**Screening films with (001) faces by ionisation energy**

We searched 12 films with (001) faces for an ionisation energy of 7.03 eV (tolerance 0.10 eV), calculating one candidate after another with PBEsol in the unnamed plane-wave code. Previous calculations provide the band gap for every candidate, listed below.

<table>
<tr><th>candidate</th><th>crystal structure</th><th>film</th><th>band gap (eV)</th></tr>
<tr><td>Na2Be2O3(001)</td><td>P2_1/c</td><td>7.4 Å</td><td>3.017</td></tr>
<tr><td>NaMgAs(001)</td><td>P4/nmm</td><td>14.2 Å</td><td>1.048</td></tr>
<tr><td>SrCoGe2O6(001)</td><td>C2/c</td><td>7.9 Å</td><td>0.371</td></tr>
<tr><td>SrHfO3(001)</td><td>Pnma</td><td>5.7 Å</td><td>3.263</td></tr>
<tr><td>TiO2(001)</td><td>Pnma</td><td>4.5 Å</td><td>2.252</td></tr>
<tr><td>LiAlO2(001)</td><td>P4_12_12</td><td>4.7 Å</td><td>3.532</td></tr>
<tr><td>Li9Bi2Sb(001)</td><td>Immm</td><td>21.0 Å</td><td>0.609</td></tr>
<tr><td>GeN2(001)</td><td>Pa-3</td><td>11.7 Å</td><td>1.122</td></tr>
<tr><td>Hf2SO3(001)</td><td>–</td><td>10 Å, S at the surface</td><td>2.685</td></tr>
<tr><td>ZrO2(001)</td><td>Pnma</td><td>19.4 Å</td><td>3.779</td></tr>
<tr><td>SiGeN2O(001)</td><td>P2_1</td><td>9.6 Å</td><td>2.675</td></tr>
<tr><td>BeO(001)</td><td>P4_2/mnm</td><td>12.1 Å</td><td>5.532</td></tr>
</table>

The choice is guided by earlier results for films with (001) faces: in these, a larger band gap usually comes with a higher ionisation energy. Starting with Na2Be2O3(001), we obtain 4.67 eV. That is too low, so next is a crystal with a larger band gap: BeO(001), at 5.532 eV. It gives 7.03 eV. This is the crystal sought, so the search ends here.